Calculations with PBEsol in GPAW are used to find at which pressure the band gap of Sr2ZrTiO6 (Amm2) comes to 2.727 eV, within 0.009 eV. The available settings are 0, 2, 4 and 6 GPa. No other settings can be run.

First run: 4 GPa, giving 2.662 eV. This is too low. One run does not show which way to go, so a second run is made at 2 GPa. It gives 2.722 eV. The target is met within the tolerance, and the search is complete.